The search covers 15 crystals of space group P-3m1 that contain cadmium and seeks a shear modulus of 15.78 GPa, within 0.90 GPa. The shear modulus of each candidate is calculated separately with PBEsol in Quantum ESPRESSO. The formation energy of the candidates, as obtained in earlier calculations, is summarised in the following table.

```
candidate  formation energy (eV/atom)
SrCd2As2                        -0.63
Be2CdN2                         -0.51
Ca3CdHg2                        -0.54
MgCd2F6                         -2.56
Ca3Tl2Cd                        -0.46
BaCd2As2                        -0.63
CdPb2S3                         -0.55
Ba3Zn2Cd                        -0.18
Cd2HgF6                         -1.91
ZnCd2F6                         -2.16
CaCd2Sb2                        -0.46
Ba3ZnCd2                        -0.24
Ca3Cd2Hg                        -0.45
CaCd2P2                         -0.59
SrCd2Sb2                        -0.50
```

Within crystals of space group P-3m1 that contain cadmium, earlier results link a higher formation energy to a smaller value of shear modulus in most cases. The candidates are chosen accordingly. The first candidate is CaCd2P2, with a shear modulus of 37.81 GPa. This result is too high, so the next candidate has a higher formation energy: Ba3ZnCd2, with -0.24 eV/atom. It gives 15.19 GPa. This is the crystal that was looked for, and the search ends.